This section asks one question. What biaxial strain in the (0001) plane gives Hf2CN (R-3m) a volume per atom of 11.715 Å³, within 0.020 Å³? Runs with PBEsol in VASP settle it. The calculations can be done at -1, -0.5, 0, +0.5 and +1 % only.

First, a run at 0 %. It gives 11.788 Å³. The value so far is too high. It is known that stretching a crystal usually gives it more volume. The next run therefore used -1 % and gave 11.626 Å³.

The last two runs suggest, on a straight line, about -0.45 %. So the next run is at -0.5 %, the nearest setting. It gives 11.708 Å³. This is within the tolerance, and the search ends.